# Searching among elemental crystals for a wanted basal-plane Drude plasma energy

I tried to identify which of 11 elemental crystals has a basal-plane Drude plasma energy matching 8.62 eV within 0.20 eV. For this I ran PBEsol calculations in the unnamed plane-wave code, one candidate at a time. For each candidate, the Fermi velocity is known from earlier calculations, as shown in the following table.

```
candidate  structure  mean Fermi velocity (×10⁵ m/s)
Cu              R-3m                            10.1
Y               R-3m                             2.7
Pt              R-3m                             3.5
Cu          P6_3/mmc                            10.2
K                hcp                             7.9
Pd          P6_3/mmc                             2.4
Rb            I4/mmm                             7.3
Au               hcp                            12.9
Lu              R-3m                             2.8
Pd              R-3m                             2.4
Sn               hcp                            13.0
```

For elemental crystals, earlier results suggest that the basal-plane Drude plasma energy is mostly higher when the Fermi velocity is higher. I used this rule to pick candidates.

The search started with Lu, whose basal-plane Drude plasma energy turned out to be 3.61 eV. Since the result was below the target, I moved to a higher Fermi velocity and tried Cu (P6_3/mmc) (10.2 ×10⁵ m/s), which gave 8.72 eV. This crystal is the one I was looking for, so the search ended there.